The target is a volume per atom of 12.740 Å³ for CoRh (WC type), to within 0.040 Å³. Runs with PBE in GPAW at different values of the biaxial strain in the (0001) plane are used to locate it. Only the settings -2, -1, 0, +1 and +2 % were available for the runs.

A first calculation at 0 % gives a value of 12.912 Å³. Because stretching a crystal usually gives it more volume, a result that is too high tells us which side of the range to try next. We therefore choose −1 % and obtain 12.734 Å³. This is within the tolerance of the target, so the search ends here. Between the runs, the interpolated setting for exactly 12.740 Å³ is about −0.97 %.